Which of 13 crystals that contain nickel has a Young's modulus of 131.00 GPa, within 3.00 GPa? The Young's modulus is calculated with EAM in LAMMPS 22 Jul 2025 for one candidate at a time.

Earlier calculations give the mean nearest-neighbour distance of each candidate, as listed below.

| candidate | mean nearest-neighbour distance (Å) |
|---|---|
| NiPt3W (Cm) | 2.6662 |
| Ni2Cu4Pt (R3m) | 2.5295 |
| Co6NiPt (Pmm2) | 2.4924 |
| CoNi2Mo (F-43m) | 2.5341 |
| Fe2CoNi5 (P4/mmm) | 2.5037 |
| Fe4Ni (Fmmm) | 2.4372 |
| NiAg3 (P4/mmm) | 2.7469 |
| Fe4NiPd2Pt (C2/m) | 2.5951 |
| Co2Ni2PdPt3 (Pmm2) | 2.5683 |
| FeNi7 (Cmmm) | 2.4912 |
| Fe2Co3Ni2Pt7 (P4mm) | 2.6041 |
| Fe4Co3Ni (Pmm2) | 2.5106 |
| Ni3Pd5 (Cmm2) | 2.6210 |

Among crystals that contain nickel, a larger mean nearest-neighbour distance has mostly gone together with a lower Young's modulus in earlier results, and the choice of candidates follows this trend.

The calculation for the first candidate, Fe4Ni, yields 148.20 GPa.

The result is too high. The next candidate therefore has a larger mean nearest-neighbour distance: Co6NiPt, at 2.4924 Å, which gives 170.71 GPa.

Against the rule of thumb, Co6NiPt moved the value away from the target. The mean nearest-neighbour distance alone does not decide the result, and the search continues. To bring the value down, a crystal with a larger mean nearest-neighbour distance is needed. Fe4NiPd2Pt, with 2.5951 Å, gives 138.75 GPa.

A linear estimate from the last two results places the target near a mean nearest-neighbour distance of 2.6200 Å. The closest remaining candidate is Ni3Pd5, at 2.6210 Å, which yields 129.89 GPa.

The value matches 131.00 GPa within the tolerance, so this is the crystal sought.